**Adjusting biaxial strain in the (001) plane to reach a chosen density for BaCaTi2O6 (P4/mmm)**

We want the biaxial strain in the (001) plane that brings the density of BaCaTi2O6 (P4/mmm) to 4.794 g/cm³, give or take 0.020 g/cm³. Calculations with PBEsol, run in VASP, are used to find it. For reference, the available settings are 0, +1.5, +3 and +4.5 %, and no others.

Starting at 0 %, the result is 5.109 g/cm³. Because stretching a crystal usually lowers its density, and the current value is too high, +3 % is the setting to try next. It gives 4.897 g/cm³. On a straight line through the last two results, the target would lie at about +4.5 %. The nearest setting to hand is +4.5 %. It gives 4.792 g/cm³. Inside the tolerance, so no further runs are needed. Three runs in all.